A search among films with (010) faces for a chosen ionisation energy

The task: among 17 films with (010) faces, find one with an ionisation energy of 7.27 eV, within 0.10 eV. Each candidate is calculated in turn with PBE in the unnamed code. Earlier calculations give the band gap of each candidate. The table lists them.

\begin{tabular}{lrrr}
\hline
candidate & crystal structure & film & band gap (eV) \\
\hline
Ta2O5(010) & Pmmn & 6.6 Å & 2.03 \\
TaAlN2O(010) & Cc & 9.2 Å & 1.32 \\
HfTiO4(010) & P2/c & 11.2 Å & 3.21 \\
AlGaIn2P4(010) & Cm & 10.1 Å & 1.15 \\
ZnBe3TeSe2S(010) & Cm & 7.6 Å & 1.95 \\
ZrO2(010) & Pca2\_1 & 5.1 Å & 3.26 \\
AlBN2(010) & Pmc2\_1 & 15.1 Å & 2.12 \\
TaNO(010) & P2\_1/c & 10.1 Å & 0.66 \\
Ag4GeCS6(010) & Cm & 11.8 Å & 0.72 \\
GaIn3N4(010) & Cm & 5.2 Å & 0.44 \\
In3Sb2As(010) & Imm2 & 13.8 Å & 0.24 \\
TaVO5(010) & P2\_1/m & 7.5 Å & 1.68 \\
AlGaIn3As3N2(010) & Cm & 3.9 Å & 1.75 \\
Al6As5P(010) & Cm & 12.1 Å & 1.07 \\
Zr3HfO8(010) & Immm & 6.9 Å & 3.83 \\
ScAl3Ga2N6(010) & C2/m & 8.9 Å & 0.23 \\
YGaIn2N4(010) & Cm & 8.9 Å & 0.62 \\
\hline
\end{tabular}

The choice is guided by earlier results. In films with (010) faces, a larger band gap mostly comes with a higher ionisation energy.

Candidate one is GaIn3N4(010). Its calculated ionisation energy is 5.22 eV. This falls short. A larger band gap should help, so AlBN2(010) is tried. Its band gap is 2.12 eV, its result 5.22 eV. Too low. We move to a larger band gap and pick Zr3HfO8(010) (3.83 eV). The result is 7.31 eV. The result matches 7.27 eV within the tolerance. The search among the crystals stops here.